Which of 10 crystals that contain germanium has a density of 5.45 g/cm³, within 0.20 g/cm³? The density is calculated with PBEsol in CP2K, one candidate at a time.

The mean atomic mass of each candidate is already known and is listed below.

```
candidate    structure  mean atomic mass (u)
HfGeO4            Amm2                  52.5
WGeO4             R-3m                  53.4
Ti4PdPt3Ge4      P-43m                  97.8
Ge7Te6Se            R3                  96.6
Ti2Ge3SnO9      P4/mmm                  38.4
Ti2Pt2SiGe       P-4m2                  97.8
HfGeO4        I4_1/amd                  52.5
NbW2Si3Ge3        I4mm                  84.7
TaPt4Ge          P-6m2                 172.3
SrCaGe2O6         Pmma                  36.9
```

In earlier results for crystals that contain germanium, the density is mostly higher when the mean atomic mass is higher. This relation is used to select the next candidate.

1. First, HfGeO4 (I4_1/amd) is calculated. Its density is 7.53 g/cm³.
2. Too high. Moving to a lower mean atomic mass, the next candidate is SrCaGe2O6 (36.9 u), with a result of 5.50 g/cm³.

This matches the target within the tolerance, so this crystal is the one sought.